One of 15 crystals that contain niobium with a density of 12.49 g/cm³, within a tolerance of 0.30 g/cm³, is sought. The candidates are calculated in turn with AM05, using VASP 6.6.1.

The candidates are listed below together with their mean atomic mass, which is already known.

| candidate | structure | mean atomic mass (u) |
|---|---|---|
| Nb2MoO8 | Cmm2 | 37.3 |
| TaNbCoRu5 | Pmm2 | 104.8 |
| TaNbP4 | Cm | 66.3 |
| SrNbO3 | cubic perovskite | 45.7 |
| Nb2O5 | C2/m | 38.0 |
| Ba2ZrNbO6 | P4/mmm | 55.5 |
| Nb3B2 | P4/mbm | 60.1 |
| Ba2TiNbO6 | P4/mmm | 51.1 |
| NbMoN2 | P-3m1 | 54.2 |
| Ta2NbCN2 | Amm2 | 82.5 |
| Nb6GaPb | Pm-3 | 104.3 |
| TaNbS8 | P422 | 53.0 |
| Li2TaNbO6 | R3 | 38.4 |
| NbRh | P4/mmm | 97.9 |
| Nb5VSn2 | P-4m2 | 94.1 |

The selection makes use of the observation, from earlier results for crystals that contain niobium, that a higher mean atomic mass is mostly accompanied by a higher density.

The first candidate is Ba2TiNbO6, for which a density of 6.42 g/cm³ is obtained.

This result is too low, so a crystal with a higher mean atomic mass is taken next: TaNbCoRu5, with a mean atomic mass of 104.8 u. It gives 12.62 g/cm³.

The result lies within the tolerance of the target, so this is the crystal that was looked for, and the search is concluded after two runs.